# Screening films that contain zirconium by density of states near the Fermi level

The aim is to find, among 10 films that contain zirconium, one whose density of states near the Fermi level comes to 0.610 states/eV per atom, within 0.030 states/eV per atom. I ran r2SCAN in VASP 6.6.1 for one candidate at a time. The table below lists the mean nearest-neighbour distance of each candidate, taken from earlier calculations.

| candidate | crystal structure | film | mean nearest-neighbour distance (Å) |
|---|---|---|---|
| ZrNi(010) | Cmcm | 4.9 Å | 2.6040 |
| ZrHf4N5(010) | Immm | 9.0 Å | 2.1803 |
| ZrOs2(10-10) | P6_3/mmc | 9.0 Å | 2.6315 |
| ZrTi2(11-20) | P-6m2 | 9.4 Å | 2.7765 |
| Zr2Ti2C3N(11-20) | R-3m | 6.3 Å | 2.0608 |
| ZrCuSiP(100) | P4/nmm | 7.1 Å | 2.4180 |
| ZrB2(11-20) | P6/mmm | 7.9 Å | 2.0126 |
| ZrTi2CN2(110) | I4mm | 6.6 Å | 2.1009 |
| Zr2CN(11-20) | R-3m | 6.5 Å | 2.1555 |
| ZrNiP2(100) | P4/nmm | 7.2 Å | 2.3763 |

In my earlier results for films that contain zirconium, those with a larger mean nearest-neighbour distance mostly also have a higher density of states near the Fermi level. I used this to guide the choice, but only within films that contain zirconium.

First I calculated Zr2CN(11-20) and got 0.492 states/eV per atom. The result was below the target, so the next run was ZrNiP2(100), with its larger mean nearest-neighbour distance of 2.3763 Å. It gave 0.614 states/eV per atom. This crystal is the one I was looking for, so the search ends here.